The target is an in-plane stress of 10.099 GPa for Zr2HfTiO8 (P-1), with a tolerance of 1.000 GPa. We vary the biaxial strain in the (001) plane and calculate each setting with r2SCAN in VASP 6.6.1. We can run the calculation at -3, -1.5, +1.5 and +3 %, and at no other setting.

A first run at -3 % yields -11.801 GPa.

The result so far is too low, and more stretching needs more tensile stress. On that basis the search continues with -1.5 %, which returns -5.645 GPa.

A straight line through the last two runs reaches the target at about +2.3 %. The nearest available setting is +3 %, which gives 9.700 GPa.

This meets the target of 10.099 GPa within the tolerance, so no further runs are needed.

The runs discussed above are listed in the table that follows, in the order they were performed.

<table>
<tr><th>strain (%)</th><th>in-plane stress (GPa)</th></tr>
<tr><td>-3</td><td>-11.801</td></tr>
<tr><td>-1.5</td><td>-5.645</td></tr>
<tr><td>3</td><td>9.700</td></tr>
</table>